This section looks for the biaxial strain in the (0001) plane at which the density of Mo2TeS3 (P3m1) comes to 6.38 g/cm³ (to within 0.02 g/cm³). The calculations use r2SCAN+D3(BJ) in GPAW. Runs are possible at -4.5, -3, -1.5 and 0 % and at no other settings.

Starting at 0 %, we obtain 5.92 g/cm³. The current value is too low. It is known that stretching a crystal usually lowers its density, so the appropriate next step is -3 %, for which the value is 6.21 g/cm³. From the last two runs, a linear estimate places the target near -4.8 %. The run at -4.5 %, the nearest available, yields 6.37 g/cm³. The result falls within the tolerance, so no further runs are needed. In all, three runs were made.